In this exercise we search among 11 nitrogen-doped crystals that contain oxygen for one whose gap between filled and empty levels is 1.045 eV within 0.040 eV. Each candidate is calculated in turn with PBE in the unnamed code.

From earlier calculations we have the change in volume per atom for each candidate. These values are shown below.

| candidate | crystal structure | defect | change in volume (%) |
|---|---|---|---|
| Cu2O | Pn-3m | N-doped, cell of 24 atoms | -0.5 |
| MgZn3O4 | R-3m | N-doped, cell of 32 atoms | 0.0 |
| Ba2ZrSnO6 | Fm-3m | N-doped, cell of 40 atoms | 0.6 |
| Mg4Zn3O7 | C2/m | N-doped, cell of 42 atoms | 0.2 |
| Mg3AlGaO6 | R3m | N-doped, cell of 44 atoms | 0.4 |
| MgZnCd2S2O2 | Amm2 | N-doped, cell of 32 atoms | -2.9 |
| ZnO | wurtzite | N-doped, cell of 36 atoms | -0.1 |
| SnSiO4 | C222_1 | N-doped, cell of 24 atoms | 0.9 |
| ScInSiGeO7 | P1 | N-doped, cell of 33 atoms | 0.9 |
| Mg2TiGeO6 | R3 | N-doped, cell of 40 atoms | 0.8 |
| Si3GeO8 | P2/m | N-doped, cell of 48 atoms | 0.4 |

The search is guided by a trend seen in earlier results for nitrogen-doped crystals that contain oxygen. In these, the ones with a larger change in volume per atom mostly have a larger gap between filled and empty levels as well.

The first candidate is N-doped Cu2O, and its gap between filled and empty levels comes out as 0.000 eV.

The value lies below the target, so the next candidate should have a larger change in volume per atom. We take N-doped ScInSiGeO7, with 0.9 %, and obtain 1.189 eV.

Joining the last two results by a straight line, we expect the target near a change in volume per atom of 0.7 %. The closest remaining candidate is N-doped Ba2ZrSnO6, at 0.6 %, which yields 0.000 eV.

Since the result is too low, we choose N-doped Mg2TiGeO6, whose change in volume per atom of 0.8 % is larger. The calculation gives 1.041 eV.

This is the crystal we were looking for, and it took four runs to find it.